Using PBEsol in VASP, I calculated the maximum zone-centre phonon frequency without LO shift for one candidate at a time, to find which of 12 crystals that contain antimony reaches 216.1 cm⁻¹ within 20.0 cm⁻¹. From earlier calculations, the mean nearest-neighbour distance of every candidate is already known. The values are as follows.

| candidate | structure | mean nearest-neighbour distance (Å) |
|---|---|---|
| TlNiSb2 | P-4m2 | 2.555 |
| VFeSb | half-Heusler | 2.478 |
| Ga5Sb4As | I-4 | 2.554 |
| Al3Sb2As | I-4m2 | 2.581 |
| AlBSbAs | Pmm2 | 2.286 |
| AlSb2As3 | P3m1 | 2.583 |
| TiIrSb | half-Heusler | 2.644 |
| GaSb2AsP2 | I-4m2 | 2.518 |
| KCdSb | P4/nmm | 3.147 |
| GaIn3SbP3 | Pm | 2.501 |
| SrHfSb2Te2 | P4mm | 3.044 |
| Mg6SbPN2 | P4/mmm | 2.282 |

Earlier results for crystals that contain antimony show that those with a larger mean nearest-neighbour distance mostly have a lower maximum zone-centre phonon frequency without LO shift. I used this to guide the choice of candidates.

The first candidate was Mg6SbPN2, for which the maximum zone-centre phonon frequency without LO shift came out as 563.2 cm⁻¹.

Since this exceeds the target, I turned to a crystal with a larger mean nearest-neighbour distance, namely SrHfSb2Te2 (3.044 Å), and obtained 153.9 cm⁻¹.

Since this falls short of the target, I turned to a crystal with a smaller mean nearest-neighbour distance, namely TiIrSb (2.644 Å), and obtained 229.3 cm⁻¹.

The search can stop here, as this crystal matches the target value, 216.1 cm⁻¹.